Calculations with PBE in VASP are used to identify which of 13 crystals of space group P6_3/mcm that contain lead reaches a formation energy of -0.42 eV/atom, within 0.02 eV/atom, by taking the candidates one at a time. We already have the mean atomic mass for all candidates, and it is listed below.

| candidate | mean atomic mass (u) |
|---|---|
| La5FePb3 | 152 |
| Er5NiPb3 | 169 |
| Ho5CoPb3 | 167 |
| Zr3V2HgPb3 | 133 |
| Dy5NiPb3 | 166 |
| Zr2V3Pb4 | 129 |
| Tm5NiPb3 | 169 |
| Ho5NiPb3 | 167 |
| Pr5NiPb3 | 154 |
| La5NiPb3 | 153 |
| La5MnPb3 | 152 |
| Zr5NiPb3 | 126 |
| La5CoPb3 | 153 |

Since earlier results for crystals of space group P6_3/mcm that contain lead show that a higher mean atomic mass mostly goes with a lower formation energy, the mean atomic mass of each candidate serves as a guide in choosing which one to try. For the first candidate, Tm5NiPb3, the formation energy is found to be -0.50 eV/atom. Because the last value is too low, the next candidate should have a lower mean atomic mass. Dy5NiPb3, at 166 u, is chosen and yields -0.53 eV/atom. The result for Dy5NiPb3 moved away from the target, against the rule of thumb, so the mean atomic mass is clearly not all that counts. The search continues nonetheless. Being below the target, the result points toward a lower mean atomic mass, so we calculate Pr5NiPb3 (154 u) and find -0.51 eV/atom. Being below the target, the result points toward a lower mean atomic mass, so we calculate La5FePb3 (152 u) and find -0.41 eV/atom. This crystal is therefore the one the search was looking for.